**Screening elemental crystals for a target elastic constant C12**

In this example we search 12 elemental crystals for one with an elastic constant C12 of 52 GPa, within 6 GPa. Each candidate's elastic constant C12 is calculated in turn with revPBE in GPAW.

Before we begin, it helps to look at the volume per atom of each candidate, known from earlier calculations.

\begin{tabular}{lr}
\hline
candidate & volume per atom (Å³) \\
\hline
Si (diamond) & 20.78 \\
Nb (bcc) & 18.31 \\
W (bcc) & 16.25 \\
Cu (fcc) & 12.37 \\
Pt (fcc) & 15.82 \\
Ti (fcc) & 17.71 \\
Au (bcc) & 18.67 \\
Sn (diamond) & 37.44 \\
Mo (bcc) & 15.91 \\
Au (fcc) & 18.52 \\
Ir (fcc) & 14.58 \\
Ta (bcc) & 18.56 \\
\hline
\end{tabular}

In earlier results for elemental crystals, the volume per atom and the elastic constant C12 mostly move in opposite directions, with a larger volume per atom going with a lower elastic constant C12. This tells us which candidate to pick.

First, Pt: the calculation gives 205 GPa. That is too high, so we pick a crystal with a larger volume per atom: Sn, whose volume per atom is 37.44 Å³. It gives 24 GPa. We are below the target, so we go to Si, whose volume per atom is smaller at 20.78 Å³. This gives 54 GPa. This lies within the tolerance, so we have found our crystal after three runs.